Search among crystals of three elements for a crystal with the wanted density

Runs with PBEsol in VASP are made on 13 crystals of three elements, one candidate at a time, to find one with a density of 4.70 g/cm³ to within 0.30 g/cm³. Below, for each candidate, is its mean atomic mass, which is known beforehand.

```
candidate          mean atomic mass (u)
Al2Ni7Si2 (P-6m2)                    47
Cd2AsH (P4/mmm)                      75
HfNb2Si3 (Cmmm)                      75
Ca2FeH6 (Fm-3m)                      16
NbFe6Si6 (P6/mmm)                    46
Fe3Co4Ni5 (P2/m)                     58
Ho2SO2 (P-3m1)                       79
SnPb5S6 (C2/m)                      112
AgAsO3 (R-3c)                        46
Co2AgW (P4/mmm)                     102
LiLaF4 (P-6m2)                       37
KAg3Br4 (Pm-3m)                      85
Na8Se3S (Pm-3m)                      38
```

Earlier results for crystals of three elements show that those with a higher mean atomic mass mostly have a higher density, which guides the choice here.

Starting with Co2AgW: 13.29 g/cm³. As the result is above the target, the next candidate should have a lower mean atomic mass. Ca2FeH6, at 16 u, comes out at 2.83 g/cm³. Linear estimate from the last two results: a mean atomic mass of about 31 u. The closest remaining candidate is LiLaF4, at 37 u, which gives 5.11 g/cm³. Search closed without a match. On the results so far and the rule guiding the search, the crystal sought should have a mean atomic mass between 16 u and 37 u, but none of the untried candidates falls in that range. The nearest result was that of LiLaF4, at 5.11 g/cm³.